Using GPAW at the PBEsol level, we search for the pressure at which Ti2Sn (P6_3/mmc) attains a change in volume per atom of -3.67 %, to within 0.20 %. The search is restricted to the discrete settings 2.5, 5, 7.5 and 10 GPa.

The search begins at 2.5 GPa, where the value is -1.86 %. With the extreme setting yielding an excessive value in the first run, the remaining candidates all lie on a single side. The subsequent calculation at 5 GPa returns -3.57 %. Agreement with -3.67 % is thus achieved within the tolerance, concluding the search after two runs.